Question: at which share of Si replaced by Hf does the mean nearest-neighbour distance of Si2GeN4 (Pm) reach 1.758 Å, within 0.009 Å? Answered with PBEsol calculations in GPAW 26.7.0. The available settings are 0, 25, 50, 75 and 100 %, and no runs can be made at other values.

The first run, at 50 %, gives 1.828 Å. Too high. One run does not show which way to go, so a second run is made at 25 %: 1.786 Å. A straight line through the last two runs reaches the target at about 8 %. Nearest available setting: 0 %, giving 1.761 Å. That lies close enough to the target of 1.758 Å, and the search stops here after three runs.